This section locates, by PBEsol calculations in Quantum ESPRESSO, the biaxial strain in the (001) plane for which the mean nearest-neighbour distance of La2TeO2 (I4/mmm) equals 2.6253 Å within 0.0020 Å. Calculations are available only at 0, +1.5, +3 and +4.5 %.

Starting at 0 %, we obtain 2.5961 Å. It is known that stretching a crystal usually moves its atoms apart. As the result was too low, the search moved to +3 % and obtained 2.6263 Å. With this, the search for 2.6253 Å is complete after two runs. By interpolating between the runs, we estimate that exactly 2.6253 Å corresponds to about +2.90 %.